Calculations with SevenNet-l3i5 in SevenNet were performed for one candidate at a time, in order to identify among 11 crystals that contain lithium one whose density is 7.217 g/cm³, within 0.200 g/cm³.

For all candidates, the mean atomic mass is known in advance, as listed below.

\begin{tabular}{lrr}
\hline
candidate & structure & mean atomic mass (u) \\
\hline
Li6AsClO5 & F-43m & 18 \\
LiInS2 & P3m1 & 46 \\
LiFe6Ge4 & R-3m & 58 \\
LiZrHfBiO6 & I-4 & 58 \\
Li2Pd3TeO8 & R-3m & 42 \\
Li2O & Pn-3m & 10 \\
K8LiAlP4 & C2/m & 34 \\
LiBeAs & P4/nmm & 30 \\
LiBi & CsCl type & 108 \\
NaLi2CuO2 & I4mm & 22 \\
Li5Nb4O8 & F-43m & 31 \\
\hline
\end{tabular}

Among crystals that contain lithium, a higher mean atomic mass has been found in earlier results to go mostly with a higher density, and the choice of candidates was guided accordingly.

A value of 1.506 g/cm³ was obtained for the first candidate, K8LiAlP4. As the value fell short of the target, LiBi, whose mean atomic mass is higher at 108 u, was calculated next and gave 7.660 g/cm³. As the value exceeded the target, LiFe6Ge4, whose mean atomic mass is lower at 58 u, was calculated next and gave 7.363 g/cm³. This crystal is thus the one that was looked for, and no further candidates were calculated.